Locating a required lattice parameter c among crystals of space group P2 that contain germanium

Aim: to find which of 12 crystals of space group P2 that contain germanium has a lattice parameter c of 6.23 Å, within 0.10 Å. The lattice parameter c is calculated with PET-OMat-S in UPET, one candidate at a time.

Known mean atomic mass of the candidates:

| candidate | mean atomic mass (u) |
|---|---|
| SiGe3O8 | 31.2 |
| HfTa2Si2Ge4 | 98.6 |
| ZnAgAuGeTe4 | 119.2 |
| SiGePbO6 | 44.9 |
| GeSnBi2Sb2Te8 | 133.8 |
| GeSn3O8 | 46.4 |
| HfTiSi2Ge2 | 71.3 |
| HfSiGeO6 | 41.7 |
| Hf2WGeO8 | 61.8 |
| GeSn3Pb4 | 157.2 |
| GeBiSbTe4 | 130.5 |
| ZrTi2GeO8 | 32.3 |

Earlier results for crystals of space group P2 that contain germanium show that those with a higher mean atomic mass mostly have a larger lattice parameter c. This guides the choice of candidates. First to be calculated is GeSnBi2Sb2Te8, with 7.52 Å. This is too high, so a crystal with a lower mean atomic mass is taken next: HfTiSi2Ge2, with 71.3 u. It gives 6.20 Å. This crystal is therefore the one sought, and no further candidates are examined.